## Searching films that contain gallium for a target ionisation energy

We screen 14 films that contain gallium for an ionisation energy of 5.87 eV, with a tolerance of 0.04 eV. Each calculation uses r2SCAN in the unnamed code and treats a single candidate. Previous calculations provide the band gap for all candidates. The table below collects them.

| candidate | crystal structure | film | band gap (eV) |
|---|---|---|---|
| GaIn3Te4(100) | I-42m | 12.4 Å | 0.50 |
| GaP(10-10) | wurtzite | 16.6 Å | 1.64 |
| Al2Ga3Sb4As(100) | Imm2 | 8.6 Å | 0.76 |
| Ga2In3As5(11-20) | R3m | 6.3 Å | 0.69 |
| GaAlP2(11-20) | P3m1 | 9.6 Å | 2.04 |
| GaIn2As3(11-20) | P3m1 | 4.3 Å | 1.87 |
| GaInAsN(11-20) | R3m | 5.7 Å | 0.52 |
| GaInAg2Se4(100) | I-4 | 6.0 Å | 0.98 |
| Li5Ga5Te8Se2(11-20) | – | 11 Å, Se at the surface | 1.10 |
| SrAlGaSe4(100) | P4/nbm | 15.3 Å | 2.48 |
| Ga2AgAsSe2(100) | I-4m2 | 4.0 Å | 0.37 |
| Al4GaSb5(100) | Imm2 | 4.3 Å | 1.66 |
| GaInAs2(11-20) | R3m | 10.4 Å | 1.10 |
| Al2Ga3InSb6(10-10) | P31m | 19.7 Å | 0.87 |

Earlier results for films that contain gallium show that a larger band gap mostly goes with a higher ionisation energy. This trend guides the choice of candidates. The search begins with Ga2AgAsSe2(100). Its ionisation energy is 4.54 eV. The value lies below the target, so we move to a larger band gap. SrAlGaSe4(100) has 2.48 eV and gives 6.34 eV. Fitting a straight line to the last two results gives a band gap of about 1.93 eV. Of the candidates left, GaIn2As3(11-20) lies closest with 1.87 eV. The calculation returns 5.40 eV. By a linear estimate, the target corresponds to a band gap of about 2.17 eV. GaAlP2(11-20), at 2.04 eV, is the nearest remaining choice. It yields 5.86 eV. This lies within the tolerance, so this crystal is the one looked for.